For BaMnSb2 (I4/mmm), the biaxial strain in the (001) plane was sought at which the density equalled 5.856 g/cm³ to within 0.008 g/cm³. All runs used PBE in VASP. No runs could be made outside the settings -2.4, -1.2, 0, +1.2 and +2.4 %.

Run one was done at 0 % and gave 5.880 g/cm³. Because stretching a crystal usually lowers its density, and because the value so far was too high, the search continued with +1.2 %. This run gave 5.860 g/cm³. This was within the tolerance, and the search ended after two runs.